Question: at which number of layers does the band gap of MoS2 (R3m) reach 1.933 eV, within 0.050 eV? Calculations with PBE0@PBE in GPAW 26.7.0 are used to find out. Geometries come from an earlier relaxation with PBE+D3(BJ). We can set up runs at 1, 2, 3 and 5 layers and at no other setting.

Starting at 3 layers, the calculation gives 2.166 eV. Since the value is too high and the trend is unknown, a test run follows at 2 layers: 2.432 eV.

The last step went the wrong way. On the other side, at 5 layers, the value is 1.951 eV. Target reached, and the search ends after three runs.

All runs described above are listed below in the order they were made.

<table>
<tr><th>layers</th><th>band gap (eV)</th></tr>
<tr><td>3</td><td>2.166</td></tr>
<tr><td>2</td><td>2.432</td></tr>
<tr><td>5</td><td>1.951</td></tr>
</table>